## Setting the density of MgZn5O6 (P3m1) by adjusting the biaxial strain in the (0001) plane

The aim is to find the biaxial strain in the (0001) plane at which the density of MgZn5O6 (P3m1) equals 5.25 g/cm³ to within 0.01 g/cm³. I use PBEsol calculations carried out with VASP 6.6.1. Only the settings -2, -1, 0, +1 and +2 % could be computed, so the answer has to be chosen from among them.

My first run, at -1 %, gives 5.27 g/cm³.

At this point my result was too high. It is known that stretching a crystal usually lowers its density, so the next setting I chose was +1 %, and it yielded 5.17 g/cm³.

I take 0 % next, between -1 % and +1 %, whose results lie on either side of the target. It gives 5.22 g/cm³.

I could not find a setting that reaches 5.25 g/cm³ within the tolerance. The neighbouring settings -1 % and 0 % bracket the target, yet both miss it. I report -1 % as the closest, at 5.27 g/cm³, and a straight line between the two results crosses the target at roughly -0.6 %.